The longitudinal speed of sound of crystals that contain nitrogen: a search for a wanted value

Using CP2K with PBEsol, we calculate the longitudinal speed of sound of 10 crystals that contain nitrogen one at a time, until one reaches 5.7 km/s within 0.1 km/s. Earlier calculations provide the volume per atom of every candidate, which we collect here.

```json
[
  {"candidate": "TaNbN2", "structure": "P-6m2", "volume per atom (Å³)": 10.5},
  {"candidate": "BaTaNO2", "structure": "P4/mmm", "volume per atom (Å³)": 13.7},
  {"candidate": "In2AsN", "structure": "P-4m2", "volume per atom (Å³)": 21.6},
  {"candidate": "Ge3N4", "structure": "I-43d", "volume per atom (Å³)": 11.6},
  {"candidate": "Zn2PbN2", "structure": "P-3m1", "volume per atom (Å³)": 13.9},
  {"candidate": "Ca6SiBiN2", "structure": "Fm-3m", "volume per atom (Å³)": 22.5},
  {"candidate": "Hf2SN2", "structure": "P6_3/mmc", "volume per atom (Å³)": 13.8},
  {"candidate": "YIn3N4", "structure": "Pm-3m", "volume per atom (Å³)": 13.3},
  {"candidate": "Ca6SiGeN2", "structure": "Fm-3m", "volume per atom (Å³)": 21.9},
  {"candidate": "ZnSnN2", "structure": "P3m1", "volume per atom (Å³)": 14.0}
]
```

To choose among the candidates, we use a trend seen in earlier results for crystals that contain nitrogen: those with a larger volume per atom mostly show a lower longitudinal speed of sound. We start the search with YIn3N4 and obtain 6.3 km/s. The result is above the target. We therefore choose a candidate with a larger volume per atom, namely ZnSnN2 at 14.0 Å³, and obtain 5.8 km/s. Since this falls within the tolerance, this crystal is the answer, found after two runs.